For 9 crystals that contain tellurium, the task is to find one whose formation energy equals -1.06 eV/atom within 0.01 eV/atom, by calculating the formation energy of single candidates in the unnamed code with r2SCAN. The table below lists the candidates together with their mean atomic mass, which is available beforehand.

| candidate | structure | mean atomic mass (u) |
|---|---|---|
| Cd3HgTe2SeS | Cm | 113 |
| Zn3Be3TeSe5 | Cm | 62 |
| Na5AgTe3 | P-62m | 67 |
| TeO2 | P2_12_12_1 | 53 |
| TaNbTeSe7 | P1 | 95 |
| Zn5TeSe3S | Imm2 | 72 |
| SnTe | rock salt | 123 |
| MgCd4Te5 | R3m | 111 |
| ZnCd4Te3Se2 | R3m | 106 |

Among crystals that contain tellurium, a higher mean atomic mass has mostly been found together with a higher formation energy in earlier results, and the search is guided accordingly.

A first calculation for MgCd4Te5 gave a formation energy of -0.67 eV/atom. As the last result is too high, Na5AgTe3, with a lower mean atomic mass (67 u), was calculated next and gave -0.81 eV/atom. To bring the value down, the search moved to a lower mean atomic mass: TeO2, with 53 u, gave -1.06 eV/atom. This crystal reproduces -1.06 eV/atom within the tolerance and is therefore the one that was looked for.